For ZrHfTeS3 (P3m1), a distance to the site's neighbours of 2.5547 Å is wanted, within 0.0100 Å. The share of S replaced by As that gives it is found from PBE+D3(BJ) calculations in VASP. Available settings: 0, 3.7, 8.33 and 16.67 %. No other settings can be run.

First, 8.33 % is tried. It gives 2.6762 Å. The value is too high. Which way to go cannot be told from one run. A second run at 16.67 % gives 2.7456 Å.

That step led away from the target. The next run is made at 3.7 %, giving 2.6382 Å. The last step went the right way, but not far enough. So 0 % is tried, further on. It gives 2.5543 Å. This lies within the tolerance of the target. The search is finished after four runs.